This search addresses the biaxial strain in the (001) plane at which BaSrZr2O6 (P4/mmm) attains a minimum direct gap of 3.20 eV (tolerance 0.01 eV), using VASP at the LDA level. No settings other than -4.5, -3, -1.5 and 0 % were available for the calculations.

The first run, at 0 %, gives 3.43 eV. The value from the first run at an extreme setting was found to be too high, which left settings on one side only. -1.5 % was taken next and gave 3.38 eV.

The last step went in the right direction but not far enough, so -3 % is tried next, giving 3.30 eV. A straight line through the last two runs reaches the target at about -4.9 %. The nearest available setting, -4.5 %, gives 3.20 eV. The tolerance is therefore satisfied, and the search was completed after four runs.

The following table gives all runs described above, in the sequence in which they were carried out.

```
strain (%)  minimum direct gap (eV)
0                              3.43
-1.5                           3.38
-3                             3.30
-4.5                           3.20
```